Target: a lattice parameter c of 6.66 Å for HfSnS4 (P2/m), within 0.04 Å, to be reached by adjusting the share of S replaced by Te. Runs use r2SCAN+D3(BJ) in GPAW 26.7.0. Runs are possible only at 0, 25, 50, 75 and 100 %.

The first run, at 50 %, gives 6.86 Å. That is too high, and one run does not show which way to go, so a second run is made at 25 %. It gives 6.68 Å. Close enough to 6.66 Å, and the search stops here.